Which biaxial strain in the (001) plane gives SnPbO2 (Pma2) the wanted density

To find the biaxial strain in the (001) plane at which the density of SnPbO2 (Pma2) is 7.674 g/cm³, within 0.020 g/cm³, I ran a series of calculations with rev-vdW-DF2 in VASP. Bear in mind that the calculations can be set up at -1, 0, +1 and +2 % and at no other settings.

At 0 %, the first calculation came out at 7.912 g/cm³. The value so far was too high, and since stretching a crystal usually lowers its density, the next setting had to lie on the side that corrects this. I chose +2 %, which gave 7.665 g/cm³.

Since this lies within the tolerance, the search was complete after two runs. Interpolating between the runs, exactly 7.674 g/cm³ would be reached at about +1.93 %.